**A screen of crystals that contain zirconium for a chosen Young's modulus**

Among 12 crystals that contain zirconium, the workflow searches for one with a Young's modulus of 199 GPa within 6 GPa. The Young's modulus is obtained from PET-OMat-S+D3(BJ) calculations in UPET 0.3.1, one candidate at a time. The following table gives the mean nearest-neighbour distance of the candidates, as obtained in earlier calculations.

| candidate | structure | mean nearest-neighbour distance (Å) |
|---|---|---|
| ZrO2 | P4_2/nmc | 2.0761 |
| ZrHfSn4Se4S8 | Cm | 2.6020 |
| ZrHf2SeS5 | Cm | 2.5486 |
| Zr3Si6Ge3N16 | P1 | 1.7742 |
| ZrHfSnS6 | P3m1 | 2.5580 |
| ZrHfSnSe6 | P312 | 2.6874 |
| Zr3Si3N8 | R-3m | 1.9751 |
| ZrHfS4 | C2/m | 2.5404 |
| Zr4HfPtS12 | C2/m | 2.4975 |
| ZrTiCo2Sb2 | P-4m2 | 2.5582 |
| ZrPCl | P3m1 | 2.5743 |
| Zr2Sn3Se5S5 | P3m1 | 2.6324 |

The choice of candidates is guided by earlier results for crystals that contain zirconium: there, a larger mean nearest-neighbour distance mostly comes with a lower Young's modulus. The first calculation is for ZrHfSnSe6. Its Young's modulus comes out as 55 GPa. To bring the value up, the next candidate should have a smaller mean nearest-neighbour distance. The choice is ZrO2, at 2.0761 Å, which gives 197 GPa. That meets the target of 199 GPa within the tolerance, and the search stops after two runs.